Here we search for the strain along [100] under uniaxial stress that gives Ta2NbVO10 (Pm) a minimum direct gap of 1.98 eV, within 0.01 eV, using r2SCAN in VASP. Only the settings 0, +1, +2 and +3 % are available for runs.

A first run at 0 % gives 1.88 eV.

The first result, taken at an end of the range, was too low. That leaves settings on one side only, so we go on with +1 %, which yields 1.91 eV.

Draw a straight line through the last two results: it hits the target near +3.3 %. The nearest setting we can use is +3 %, and it gives 1.98 eV.

This meets the target within the tolerance, and the search ends.

The table below lists all runs described above, in the order in which they were made.

\begin{tabular}{lr}
\hline
strain (\%) & minimum direct gap (eV) \\
\hline
0 & 1.88 \\
1 & 1.91 \\
3 & 1.98 \\
\hline
\end{tabular}